We seek the strain along [110] under uniaxial stress at which TiNbN2 (P4/mmm) has a Fermi velocity of 7.864 ×10⁵ m/s, within 0.007 ×10⁵ m/s. The answer comes from rev-vdW-DF2 calculations in VASP. Only the settings -1, -0.5, 0, +0.5 and +1 % are available for runs.

We start at 0 %. The result is 7.911 ×10⁵ m/s. This lies above the target. To learn which way to go, a second run follows at +1 %. It yields 7.799 ×10⁵ m/s. By a linear estimate from the last two runs, the target lies near +0.42 %. The closest setting is +0.5 %. Its result is 7.865 ×10⁵ m/s. The run at +0.5 % gives 7.865 ×10⁵ m/s, close enough to 7.864 ×10⁵ m/s. In total, three runs were needed.